**Search over biaxial strain in the (001) plane for a target maximum zone-centre phonon frequency without LO shift of ScTaPb2O6 (Pmm2)**

The question addressed is at which biaxial strain in the (001) plane the maximum zone-centre phonon frequency without LO shift of ScTaPb2O6 (Pmm2) reaches 757 cm⁻¹, within 2 cm⁻¹. This is answered by PBEsol calculations in VASP. Only the settings -1, -0.5, 0, +0.5 and +1 % are available for the runs.

A first run was made at +1 %, giving 724 cm⁻¹. The first run was made at an end of the available range, and the value obtained was too low. Only settings on one side therefore remain, and 0 % is used next. A value of 745 cm⁻¹ is obtained. The linear estimate based on the last two runs is about -0.57 %. Since -0.5 % is the nearest available setting, it was chosen, giving 753 cm⁻¹. The next run was made further along, at -1 %, because the last step had not gone far enough. It gave 763 cm⁻¹. With -0.5 %, the closest result of 753 cm⁻¹ is obtained, but it is not within the tolerance. The target of 757 cm⁻¹ is enclosed by the results for the neighbouring settings -1 % and -0.5 %. If a straight line is drawn between these two results, the target is reached at about -0.70 %.